The question is this. Which of 8 crystals that contain antimony has a minimum direct gap of 0.58 eV, within 0.08 eV? The minimum direct gap is calculated for one candidate at a time, with PBE+rVV10L in VASP 6.6.1. The geometries were not relaxed with the same method. They had been relaxed with PBEsol in advance. For every candidate, the mean atomic mass is already known. The table lists it.

```
candidate,mean atomic mass (u)
InAlSb2 (F-43m),96.3
Al2SbP (P-4m2),51.7
Sb4N3F3 (C2/m),58.6
Li3SbO4 (I4/mmm),25.8
AlGa2SbAs2 (Imm2),73.0
CoSbO4 (Imma),40.8
BaCdSbF (P4/nmm),97.6
SbO2 (C2/c),51.3
```

We draw on earlier results for crystals that contain antimony. In these, a higher mean atomic mass usually comes with a smaller minimum direct gap. The search is guided accordingly.

1. A first calculation, for AlGa2SbAs2, gives a minimum direct gap of 0.42 eV.
2. The value is too low. A lower mean atomic mass is called for, so Sb4N3F3 comes next (58.6 u). The result is 0.30 eV.
3. The rule of thumb fails for Sb4N3F3. Its result lies further from the target. So the mean atomic mass is only a partial guide, and the search continues. Since the value falls short of the target, we turn to a crystal with a lower mean atomic mass, SbO2 (51.3 u). Its result is 2.34 eV.
4. The last two results define a straight line. It reaches the target at a mean atomic mass of about 57.6 u. Among those left, Al2SbP is closest, at 51.7 u, and gives 0.57 eV.

With this result the target is met. The search ends here.